We searched for the biaxial strain in the (001) plane at which AlGa5P6 (Cm) had a density of 3.785 g/cm³, allowing a deviation of 0.010 g/cm³. All runs used PBEsol in VASP. We restricted ourselves to 0, +1.5, +3 and +4.5 %, because no calculations could be carried out at any other setting.

The first run, at 0 %, gave 3.857 g/cm³.

At this point the value was too high. We knew that stretching a crystal usually lowers its density, so we chose +1.5 % as the next setting, on the side that this pointed to. It gave 3.786 g/cm³.

The value lay within the tolerance, and the search was complete after two runs.